**Reaching a chosen minimum direct gap in AlIn2N3 (P3m1) by adjusting the strain along [0001] under uniaxial stress**

For AlIn2N3 (P3m1), the strain along [0001] under uniaxial stress giving a minimum direct gap of 0.601 eV within 0.006 eV is sought through r2SCAN calculations in VASP 6.6.1. The accessible settings are limited to 0, +0.5, +1 and +1.5 %.

The first run, at 0 %, gives 0.719 eV. Starting from the outermost setting produced a result that was too high. This leaves one side of the range, and +0.5 % is tried next, giving 0.678 eV.

The linear estimate from the last two runs is about +1.44 %. At +1.5 %, nearest to it, the result is 0.603 eV. Agreement with the target of 0.601 eV is within the tolerance, which concludes the search after three runs.